The aim here is to find the biaxial strain in the (0001) plane for which SiC (R3m) has a strain normal to the plane of -0.087 %, within 0.020 %, using r2SCAN calculations in the unnamed plane-wave code. Runs are limited to -1, -0.5, +0.5 and +1 %, and no intermediate settings are available.

We begin at +1 %, which gives -0.174 %.

So far the value is too low. It is known that a crystal that is stretched in a plane usually gets thinner across it. The search therefore moves to +0.5 %, which gives -0.086 %.

With this, the target of -0.087 % is met within the tolerance, and the search stops here.